This section traces a search for the thickness of a film with (110) faces at which the band gap of CdTe (zinc blende) equals 1.45 eV, within 0.02 eV, based on PBE calculations performed in GPAW. Calculations are available only at the following settings: 7, 9.4, 11.7 and 14 Å.

The search opens with a run at 14 Å, which gives 1.15 eV. Starting from an end setting, the search obtained a value below the target, so only settings on the opposite side remain under consideration. Of these, 9.4 Å is taken next and gives 1.38 eV. The direction was correct, though the step was not large enough. At 7 Å, further on, the value is 1.46 eV. The value falls within the tolerance, and the search stops here, having used three runs.